# Screening crystals of space group Imm2 for a specified mean nearest-neighbour distance

Out of 10 crystals of space group Imm2, the search looks for one with a mean nearest-neighbour distance of 2.459 Å ± 0.030 Å. Each candidate is calculated in turn with PBEsol in VASP. Listed below is the mean atomic mass of each candidate, which is known beforehand.

\begin{tabular}{lr}
\hline
candidate & mean atomic mass (u) \\
\hline
CoNiCu & 60.4 \\
ZrRuSnPbO6 & 61.4 \\
Cd2HgTe2Se & 126.6 \\
TiWSi2 & 72.0 \\
MgZn2O3 & 33.8 \\
Ti2VCN2 & 31.1 \\
ZnAg3 & 97.2 \\
CrReW2O12 & 49.9 \\
LiNbSe3 & 67.4 \\
GaIn4As3P2 & 81.6 \\
\hline
\end{tabular}

The search draws on a tendency seen in earlier results for crystals of space group Imm2, where those with a higher mean atomic mass mostly also have a larger mean nearest-neighbour distance.

Calculated first, ZnAg3 has a mean nearest-neighbour distance of 2.751 Å.

As the result exceeds the target, the next candidate should have a lower mean atomic mass. TiWSi2, with 72.0 u, yields 2.565 Å.

The straight line through the two most recent results reaches the target at a mean atomic mass of about 57.6 u. CoNiCu, whose mean atomic mass of 60.4 u is nearest, yields 2.450 Å.

With this result the target of 2.459 Å is met within the tolerance, and this crystal is therefore the answer.